### Using the pressure to reach a given lattice parameter a for VInSnC (P3m1)

For VInSnC (P3m1), which pressure gives a lattice parameter a of 3.4859 Å, to within 0.0040 Å? Calculations with PBE, run in Quantum ESPRESSO, will tell us. Calculations are possible at 0, 0.5, 1, 1.5 and 2 GPa, but not at any setting in between.

The first run, at 1.5 GPa, gives 3.4306 Å.

Our value is too low. It is known that pressure usually shortens the lattice parameters, so the search continues with 0.5 GPa. This gives 3.4650 Å.

A straight line through the last two runs reaches the target at about -0.11 GPa. The nearest available setting is 0 GPa, which gives 3.4862 Å.

As this falls within the tolerance, we stop the search, having made three runs in total.